Target: a band gap of 1.538 eV ± 0.200 eV, sought among 12 crystals that contain phosphorus. Each candidate is a separate WC calculation in ABINIT. Before these calculations, all geometries had been optimised using PBEsol. For reference, the mean atomic mass of every candidate is given below.

| candidate | structure | mean atomic mass (u) |
|---|---|---|
| B3PC6N2 | P1 | 13.62 |
| BaWP2O8 | C2/m | 42.59 |
| CaZn2P2 | P-3m1 | 46.56 |
| AlPO4 | P3_121 | 20.33 |
| SiP2O7 | P6_3/m | 20.20 |
| NbP | WC type | 61.94 |
| Al4AsP3 | P3m1 | 34.47 |
| KTi2PC | P4mm | 35.56 |
| AlGa3As2P2 | Cm | 55.99 |
| TaNbP2 | Pc | 83.95 |
| Ga3P2N | P3m1 | 47.52 |
| AlBP2 | P-4m2 | 24.93 |

For crystals that contain phosphorus, earlier results link a higher mean atomic mass to a smaller band gap in most cases, so candidates were chosen with this in mind.

Starting with NbP, the calculated band gap is 0.000 eV.

The value is below the target, so Ga3P2N is chosen for its lower mean atomic mass of 47.52 u. Its result is 0.000 eV.

To bring the value up, a candidate with a lower mean atomic mass is needed. Al4AsP3, whose mean atomic mass is 34.47 u, gives 1.558 eV.

This crystal meets the target within the tolerance, and the search finished after three runs.